Searching crystals of three elements for a given bulk modulus

Find which of 14 crystals of three elements has a bulk modulus within 7.00 GPa of 51.50 GPa. Each candidate is calculated in turn, using SevenNet-l3i5+D3(BJ) in SevenNet.

We begin with the mean nearest-neighbour distance of each candidate, known from earlier calculations.

\begin{tabular}{lrr}
\hline
candidate & structure & mean nearest-neighbour distance (Å) \\
\hline
MgSnO2 & I4mm & 2.0616 \\
ScAuO2 & R-3m & 2.0804 \\
Li3AgCl4 & R-3m & 2.5598 \\
Li3AgBr4 & R-3m & 2.7278 \\
In3As2P & C2 & 2.5946 \\
HfTiCl8 & P2 & 2.3205 \\
Li3AgF4 & R-3m & 2.0700 \\
ZrPbBr6 & P312 & 2.6982 \\
Sr2NF & R-3m & 2.6108 \\
GaAlAs2 & P3m1 & 2.4531 \\
YAlO3 & Imma & 1.9643 \\
Mg4TeSe3 & Cm & 2.5871 \\
NaLi7O4 & Cm & 1.9412 \\
YSc5N6 & P2/m & 2.2412 \\
\hline
\end{tabular}

We are guided by earlier results for crystals of three elements: where the mean nearest-neighbour distance is larger, the bulk modulus is mostly lower. First, Li3AgBr4: 33.85 GPa. Too low, so Sr2NF is tried next, with its smaller mean nearest-neighbour distance of 2.6108 Å. Result: 52.78 GPa. We have found the crystal matching 51.50 GPa, after two runs.